The task is to find, among 11 crystals of space group P-4m2 that contain nitrogen, one with a maximum zone-centre phonon frequency without LO shift of 516.64 cm⁻¹ within 6.00 cm⁻¹. The maximum zone-centre phonon frequency without LO shift is calculated with PET-MAD-S 1.6 in UPET 0.3.1, candidate by candidate.

Earlier calculations give the following volume per atom for the candidates:

| candidate | volume per atom (Å³) |
|---|---|
| RbYCdN2 | 23.7 |
| CsTiCuN2 | 17.8 |
| CsYCdN2 | 24.9 |
| NaCuSnN2 | 15.4 |
| NaYCdN2 | 20.1 |
| Al3Cu3N2F6 | 10.3 |
| KNaPbN2 | 20.9 |
| KYCdN2 | 22.6 |
| GaBiN2 | 15.6 |
| KLiPbN2 | 18.7 |
| Co2IN | 15.9 |

Earlier results for crystals of space group P-4m2 that contain nitrogen show that those with a larger volume per atom mostly have a lower maximum zone-centre phonon frequency without LO shift. This guides the choice. Starting with KYCdN2, we obtain a maximum zone-centre phonon frequency without LO shift of 411.70 cm⁻¹. Since the value is too low, we pick KLiPbN2, whose volume per atom is smaller at 18.7 Å³. The result is 473.51 cm⁻¹. Linear estimate from the last two results: volume per atom about 16.0 Å³. Nearest remaining: Co2IN, with 15.9 Å³, giving 558.19 cm⁻¹. A straight line through the last two results puts the target at a volume per atom of about 17.3 Å³. Of the remaining candidates, CsTiCuN2 comes nearest (17.8 Å³) and gives 516.97 cm⁻¹. This is the crystal that was looked for, and the search ends.